For LaSF (P4/nmm), the biaxial strain in the (001) plane giving a minimum direct gap of 1.34 eV, within 0.01 eV, was sought. The runs used PBEsol in VASP. Runs were available for -0.5, 0, +0.5 and +1 %, and only for these.

At 0 %, the starting point, the result was 1.29 eV. The first value fell short of the target, and a second run at -0.5 % was needed to find the direction. It gave 1.26 eV.

A linear estimate from the last two runs put the target at about +0.83 %. The run was made at +1 %, the closest setting available, and gave 1.34 eV. This lay close enough to 1.34 eV, and the search was ended after three runs.